Using VASP 6.6.1 with PBEsol, I looked for the share of Si replaced by Ge at which the entropy at 298 K of Mg2Si (antifluorite) came to 26.2 J/(K·mol of atoms), allowing a deviation of 0.2 J/(K·mol of atoms). Only the settings 0, 25, 50 and 75 % were available for runs, so I could not check anything in between.

The starting point was 75 %, and the run there gave 28.7 J/(K·mol of atoms). The result from the first run, made at an end setting, was too high. Because no setting existed past that end, the search could only continue in one direction, and 50 % gave 27.6 J/(K·mol of atoms).

A straight line through the last two runs reached the target at about 18 %. The nearest available setting was 25 %, which gave 26.6 J/(K·mol of atoms). The step was in the right direction but too small. Going further to 0 % gave 25.5 J/(K·mol of atoms). In the end there was no suitable setting. The target of 26.2 J/(K·mol of atoms) fell between the results of 0 % and 25 %, adjacent settings whose values both lay outside the tolerance. The nearer one was 25 %, with 26.6 J/(K·mol of atoms), and a linear estimate placed the target near 16 %.